Using GFN1-xTB in tblite 0.8.0, I searched for the biaxial strain in the (001) plane at which the calculated in-plane stress of Si2GeSn (Cm) equals -1.1 GPa to within 0.1 GPa. Calculations can be carried out only at the following settings: -1, -0.5, +0.5 and +1 %.

I started the search at -0.5 %, which gave -0.7 GPa.

The value obtained so far was too high. Since more stretching needs more tensile stress, I chose -1 % as the next setting, which gave -1.4 GPa. No available setting reached the target. The neighbouring settings -1 % and -0.5 % gave results on either side of -1.1 GPa, but neither fell within the tolerance. The closer of the two was -1 %, with -1.4 GPa, and a linear interpolation between them places the target at about -0.79 %.